Cd3Hg2Te4Se (I-4m2): setting the band gap by changing the share of Hg replaced by Zn

For Cd3Hg2Te4Se (I-4m2), the share of Hg replaced by Zn is changed until the band gap is 0.480 eV, within 0.040 eV. All runs are done with r2SCAN in VASP. Only the values 0, 25, 50, 75 and 100 % can be sampled in the calculations.

The search begins at 100 %, which gives 1.156 eV. Run one used the outermost setting, and the value came out too high. The remaining settings are all on one side. The search moved to 75 %. This run gave 0.928 eV. The last two runs, joined by a straight line, point to about 26 %. At 25 %, the nearest available setting, the result is 0.506 eV. This meets the target of 0.480 eV within the tolerance. The search ends.